**Determination of the thickness of a film with (11-20) faces yielding a specified mean nearest-neighbour distance for BP (wurtzite)**

Calculations with PBE+D4 in CP2K were used to find the thickness of a film with (11-20) faces at which BP (wurtzite) attains a mean nearest-neighbour distance of 1.900 Å, within 0.001 Å. Calculations can be performed only at the following settings: 4.8, 8, 11.2 and 14.4 Å.

At 14.4 Å, the first calculation yielded 1.918 Å. With the first run placed at the end of the range and its value found to be too high, the settings on one side were excluded. The calculation at 11.2 Å followed and gave 1.911 Å. Continuing in the same direction, a run was made at 4.8 Å, which yielded 1.893 Å. With the target enclosed by the runs at 4.8 Å and 11.2 Å, the setting 8 Å was chosen in between. It yielded 1.900 Å. The target is thus reached at 8 Å, with 1.900 Å.

The calculations described above are collected in the table that follows, in the order in which they were made.

```
thickness (Å)	mean nearest-neighbour distance (Å)
14.4	1.918
11.2	1.911
4.8	1.893
8	1.900
```